For CdTe (zinc blende), the strain along [111] under uniaxial stress is sought at which a mean nearest-neighbour distance of 2.7973 Å is obtained, with a tolerance of 0.0030 Å. All runs were carried out with Stillinger-Weber in LAMMPS. The set of settings for which runs are possible is limited to -4.5, -3, -1.5 and 0 %.

A first run at −4.5 % gives 2.7561 Å. It is known that stretching a crystal usually moves its atoms apart. With the value so far too low, −1.5 % was therefore calculated next, giving 2.7959 Å. The result therefore agrees with the target of 2.7973 Å within the tolerance, so no further runs were made. In total, two runs were required.